For CdS (wurtzite), the biaxial strain in the (10-10) plane required to bring the strain normal to the plane to 1.2 %, within 0.2 %, was established by a series of PBEsol calculations with VASP 6.6.1. No runs are possible at settings other than -2, -1, +1 and +2 %.

At +2 %, a value of -2.2 % was obtained. The value obtained so far was too low. Since a crystal that is stretched in a plane usually gets thinner across it, the search moved to +1 %, which gave -1.1 %. A linear estimate based on the last two results places the target near -1.1 %. The closest available setting is -1 %, at which 1.1 % was obtained. Agreement within the tolerance was thereby reached after three runs, and the search was ended.